This entry finds the strain along [111] under uniaxial stress at which the mean nearest-neighbour distance of BAs (zinc blende) reaches 2.085 Å, within 0.001 Å. Calculations with PBE+D3 in CP2K 2026.2 supply each value. Only the settings 0, +1.2, +2.4 and +3.6 % are available for this search.

Starting at 0 %, the calculation gives 2.076 Å. The current value is too low. It is known that stretching a crystal usually moves its atoms apart. This points the search to +2.4 %, and the run there gives 2.082 Å. A linear estimate from the last two runs puts the target near +3.6 %. The run at +3.6 %, the closest setting available, gives 2.085 Å. The value falls within the tolerance of the target, which ends the search.